Which biaxial strain in the (001) plane gives ZrHfO4 (P-4m2) a minimum direct gap of 3.997 eV, to within 0.030 eV? We find out by calculating with PBEsol in SIESTA 5.4.2. Here the calculations cover -1.2, 0, +1.2 and +2.4 % and no other settings.

We begin with 0 %, which gives 4.216 eV. That lands above the target. To see which way to go, we run a second time at +1.2 % and get 3.977 eV. That is within the tolerance, so we stop here after two runs.